## Biaxial strain in the (001) plane needed to reach a target mean nearest-neighbour distance in Y3Sc4N7 (Cm)

Using r2SCAN in VASP 6.6.1, we determine at which biaxial strain in the (001) plane the mean nearest-neighbour distance of Y3Sc4N7 (Cm) comes to 2.2302 Å, within 0.0020 Å. Keep in mind that runs exist only for -3, -2, -1 and 0 %, so the answer must be one of these settings.

At 0 %, the starting point, the result is 2.2781 Å.

Because stretching a crystal usually moves its atoms apart, a result that is too high tells us which side to search on. The next run uses -2 % and gives 2.2466 Å.

A straight line through the last two runs reaches the target at about -3.0 %. The nearest available setting is -3 %, which gives 2.2297 Å.

This meets the target within the tolerance, and the search stops after three runs.